# Finding the biaxial strain in its plane that gives GaIn3Se4 (single layer) the wanted ionisation energy

The goal is an ionisation energy of 5.78 eV for GaIn3Se4 (single layer), with a tolerance of 0.01 eV, and the setting we vary is the biaxial strain in its plane. Each run is a PBEsol calculation in VASP. We can only run the calculation at a fixed set of settings, namely 0, +1, +2 and +4 %.

So first we try 0 %. That gives 5.95 eV.
So the opening run was at the edge of the range, and it gave too high a value. There is no room to go further out, which means every remaining candidate is on one side. We take +1 % next and get 5.91 eV.
A straight line through the last two results hits the target at roughly +4.2 %. The nearest setting to that is +4 %, which gives 5.77 eV.
That meets the target of 5.78 eV within the tolerance. The search took three runs in total.

Putting it all together, this table shows each run in the sequence we did them.

```
strain (%)	ionisation energy (eV)
0	5.95
1	5.91
4	5.77
```